For TiCo2Ir (P4/mmm), the biaxial strain in the (110) plane giving a Fermi velocity of 3.200 ×10⁵ m/s within 0.010 ×10⁵ m/s is searched for, using r2SCAN as implemented in GPAW. The settings considered here are restricted to -1, -0.5, 0, +0.5 and +1 %.

At −0.5 %, a value of 3.250 ×10⁵ m/s is obtained. This value is too high, and a single run does not show in which direction to proceed, so a second run is made at 0 %. It gives 3.202 ×10⁵ m/s. With this value, the target of 3.200 ×10⁵ m/s is met within the tolerance, so the search was ended after two runs.